Exercise: choosing from crystals of the Cu3Au type by density

Using PBEsol in GPAW 26.7.0, we calculated the density of one candidate at a time, looking among 8 crystals of the Cu3Au type for a value of 10.829 g/cm³ within 0.200 g/cm³. The table below listed the candidates with their mean atomic mass, which was known before the search began.

```
candidate  mean atomic mass (u)
MgGa3                     58.37
InFe3                     70.59
Co3Cu                     60.09
LiCu3                     49.39
Al3Co                     34.97
NbCo3                     67.43
NbRu3                     99.03
LuPt3                    190.05
```

Among crystals of the Cu3Au type, earlier results showed that the density was mostly higher where the mean atomic mass was higher. The search followed this trend.

1. We began with LuPt3 and obtained 19.298 g/cm³.
2. The last value exceeded the target, so NbRu3, with its lower mean atomic mass of 99.03 u, was calculated next, giving 11.545 g/cm³.
3. Being too high, the result led to the choice of InFe3, a crystal with a lower mean atomic mass of 70.59 u, which yielded 8.837 g/cm³.

After three runs, the search was stopped. The results gathered and the guiding rule placed the mean atomic mass of the wanted crystal between 70.59 u and 99.03 u, but no remaining candidate had a value there. Of the crystals computed, NbRu3 came closest, with 11.545 g/cm³.